Using HSE06@PBE in GPAW, we look for the thickness of a hydrogen-capped film with (111) faces that brings the ionisation energy of Si (diamond) to 5.107 eV, within 0.010 eV. Before these calculations, the structures had been relaxed with another method, PBEsol. Calculations are available at 6.3, 9.4, 12.5 and 15.7 Å and at no other settings.

The search begins with a run at 15.7 Å, which gives 5.064 eV.

The first run used a setting at one end of the range, and its value came out too low. Only settings on one side remain, so the next run uses 12.5 Å. It gives 5.100 eV.

That is close enough to 5.107 eV, and no further runs are needed.